# Finding the share of Na replaced by Li that gives Na3Ag2F5 (Immm) a chosen lattice parameter c

At which share of Na replaced by Li does the lattice parameter c of Na3Ag2F5 (Immm) come to 17.554 Å, within 0.030 Å? This is answered with calculations using vdW-DF in SIESTA. At settings other than 0, 33.3, 66.7 and 100 %, no runs could be done.

The first run, at 100 %, gives 16.415 Å. With the first run at the limit of the range and its value too low, only the settings on the far side were left to try. 66.7 % came next and gave 17.003 Å. From a straight line through the last two runs, the target should be reached near 35 %. The run at 33.3 %, the nearest available setting, gives 17.494 Å. Going in the same direction, the next run is at 0 %, since the last step was not large enough. The result is 17.649 Å. The target of 17.554 Å lies between the results for 0 % and 33.3 %, which are neighbours among the available settings. Neither result is within the tolerance, so the search found no matching setting. The nearest is 33.3 % at 17.494 Å, and linear interpolation puts the target at about 20 %.